### Screening crystals of space group P6_3/mmc for a chosen density

The task is to find, among 8 crystals of space group P6_3/mmc, a crystal with a density of 2.3 g/cm³, give or take 0.1 g/cm³. We compute the candidates one by one with vdW-DF3-opt2 in Quantum ESPRESSO 7.5.

The table lists the known mean atomic mass of every candidate.

| candidate | mean atomic mass (u) |
|---|---|
| Ti2Al | 41 |
| BN | 12 |
| AlAgO2 | 42 |
| Ti2In | 70 |
| GaInS3 | 56 |
| GaInO3 | 47 |
| GaInSe3 | 84 |
| InAgO2 | 64 |

Earlier results for crystals of space group P6_3/mmc show that a higher mean atomic mass mostly goes with a higher density. This guides the choice.

1. For GaInO3, the first candidate, the density is 6.6 g/cm³.
2. Too high. Next is BN, whose mean atomic mass is lower, at 12 u. The result is 2.3 g/cm³.

That is the crystal we were after. The search ends.